Biaxial strain in the (11-20) plane needed for a target volume per atom in GaAlSb2 (P3m1)

The biaxial strain in the (11-20) plane giving GaAlSb2 (P3m1) a volume per atom of 29.6 Å³ (within 0.1 Å³) is sought. Each run uses PET-OMat-S in UPET 0.3.1. Runs are available only at -4.5, -3, -1.5 and 0 %.

Run 1, at 0 %: 30.2 Å³. The result is too high, and stretching a crystal usually gives it more volume. That points to −1.5 %, which was run next and gives 29.6 Å³. That meets the tolerance. No further runs needed.